The volume per atom of Mg2SnO4 (spinel) depends on the pressure, and the task is to find the setting at which it equals 10.680 Å³ within 0.030 Å³. All calculations use LDA in CP2K. For this question, the available settings are 0, 2.5, 5 and 10 GPa. Runs at any setting in between cannot be made.

The initial run is made at 10 GPa and gives 10.382 Å³.

Pressure lowers the volume per atom, as is known from physics. With the current value too low, this fixes the side on which the next setting lies, and 5 GPa was therefore run. Its result was 10.660 Å³. This is close enough to the target to end the search, which took two runs in total.